Among 8 crystals of space group I4mm, one with a volume per atom of 16.876 Å³ is sought. The tolerance is 1.000 Å³. Calculations run one by one with UPET and PET-OMat-S+D3(BJ).

The following table lists each candidate with its mean atomic mass.

| candidate | mean atomic mass (u) |
|---|---|
| Cs5Sr2BiSb2 | 129 |
| TaNbO5 | 51 |
| Cs5Sr2Bi2Sb | 138 |
| TaSbO5 | 55 |
| KNaNiF4 | 28 |
| Li2TaNbO6 | 38 |
| Sc3AlGaN5 | 30 |
| Mg2ZnSnO4 | 37 |

For crystals of space group I4mm, the mean atomic mass and the volume per atom tend to rise together. A higher mean atomic mass usually means a larger volume per atom. The search uses this pattern.

For Cs5Sr2BiSb2, the first candidate, the volume per atom is 48.569 Å³. The value is too high. The search moves to a lower mean atomic mass. For Li2TaNbO6, with 38 u, the result is 12.667 Å³. If the last two results are joined by a straight line, the target corresponds to a mean atomic mass of roughly 49 u. Among those not yet calculated, TaNbO5 (51 u) is nearest, and the result is 19.332 Å³. The search ends without a match. The results so far and the rule that guided the search place the wanted mean atomic mass between 38 u and 51 u. No untried candidate has a mean atomic mass in that range. The closest result was that of TaNbO5, at 19.332 Å³.